This search went through 11 crystals of three elements to find one with a density of 8.070 g/cm³, within 0.200 g/cm³, with the density obtained for each candidate in turn from rev-vdW-DF2 calculations in VASP 6.6.1. The known mean atomic mass of each candidate is given below.

| candidate | structure | mean atomic mass (u) |
|---|---|---|
| Ti2SnS6 | P-31m | 45 |
| HfNb3Si4 | Pm | 71 |
| InNiSb | half-Heusler | 98 |
| SiPI | P3m1 | 62 |
| Mn2SbBr | R3m | 78 |
| Zr3Te2Se4 | P-3m1 | 94 |
| ZrMo2O8 | P-3m1 | 37 |
| ZrPbSe3 | R3m | 107 |
| TiMoS4 | P-6m2 | 45 |
| Hf2SnS6 | C2/m | 74 |
| AlIrO4 | I4_1md | 47 |

The choice of the next candidate followed earlier results for crystals of three elements, in which a higher mean atomic mass was mostly accompanied by a higher density.

The first candidate was HfNb3Si4, whose density came out at 7.456 g/cm³. The value fell short of the target, so the search turned to a crystal with a higher mean atomic mass, Mn2SbBr at 78 u. The result was 5.756 g/cm³. Mn2SbBr did not follow the rule of thumb, and its result ended further from the target. The mean atomic mass therefore did not fully decide the outcome, and we carried on. Because the last result was too low, InNiSb, with a higher mean atomic mass of 98 u, was calculated next and gave 8.007 g/cm³. With this result close enough to 8.070 g/cm³, the search among the crystals was complete.